At what pressure does HSeC2 (C2/c) reach a density of 2.874 g/cm³, to within 0.040 g/cm³? To find out, we run rVV10 calculations in Quantum ESPRESSO at several settings. Only the following settings are available for runs: 0, 2, 6 and 8 GPa.

At 6 GPa, the first calculation comes out at 3.595 g/cm³. Running 0 GPa next gives 2.886 g/cm³. This setting was chosen because the value was too high and pressure raises the density. This is within the tolerance of the target, so the search stops here.